Of 15 crystals that contain gallium, I want the one whose band gap is 1.177 eV, within 0.100 eV. Calculations with PBE+D3(BJ) in Quantum ESPRESSO 7.5 are done for one candidate at a time. All structures had first been relaxed using PBE. Here is the mean atomic mass of each candidate, known beforehand.

```
candidate,structure,mean atomic mass (u)
GaAlN2,P-4m2,31
Al2GaN3,Immm,28
Al2Ga3Sb2As3,R3m,73
GaAlP2,R3m,40
GaAlN2,R3m,31
GaSb,zinc blende,96
Al2GaInO6,Cm,33
Al2GaInSe6,R3,71
GaBiO3,R-3c,65
AlGaIn4N6,Cm,53
Ga4SbAsP2,R3m,67
Ga4GeO8,C2/m,37
GaInO3,R3m,47
GaAlSb2,R3m,85
GaAlAs2,R3m,62
```

For crystals that contain gallium, those whose mean atomic mass is higher have mostly had a band gap that is smaller, according to earlier results. That guides which candidate comes next.

The first candidate is GaAlN2 (R3m), and its band gap comes out as 2.529 eV.

The result is above the target. I turn to a crystal with a higher mean atomic mass, GaAlAs2 (62 u), which gives 0.666 eV.

The last two results, on a straight line, call for a mean atomic mass near 53 u. AlGaIn4N6 comes closest with 53 u and gives 0.391 eV.

Against the tendency, AlGaIn4N6 moved the value away from the target. Mean atomic mass is clearly not all that counts. I continue. Since the value is too low, a lower mean atomic mass is needed. GaAlP2 has 40 u and gives 1.620 eV.

A linear estimate from the last two results gives a mean atomic mass of about 45 u. The closest remaining candidate is GaInO3 (47 u). Its result is 1.221 eV.

The search is complete after five runs, since this crystal is the one that was looked for.